For Ca3Ag3As2P (P-6), the in-plane stress depends on the biaxial strain in the (0001) plane. Runs with PBEsol in the unnamed plane-wave code find the biaxial strain in the (0001) plane that gives 2.0 GPa, within 0.3 GPa. The choice of setting is limited to -2.4, -1.2, +1.2 and +2.4 %.

Run 1 is at +2.4 %. It gives 2.9 GPa.

The value is too high. We know that more stretching needs more tensile stress. So we move to -1.2 %. The result is -1.7 GPa.

From the last two runs, a straight line puts the target at about +1.7 %. At +1.2 %, the closest setting, the run gives 1.5 GPa.

Settings +1.2 % and +2.4 % are neighbours. Their results bracket 2.0 GPa, but neither lies within the tolerance. No setting in between is available. Best result: +1.2 %, with 1.5 GPa. Estimate from a straight line: about +1.6 %.

All runs described above are given below, in order.

```
strain (%)  in-plane stress (GPa)
2.4                           2.9
-1.2                         -1.7
1.2                           1.5
```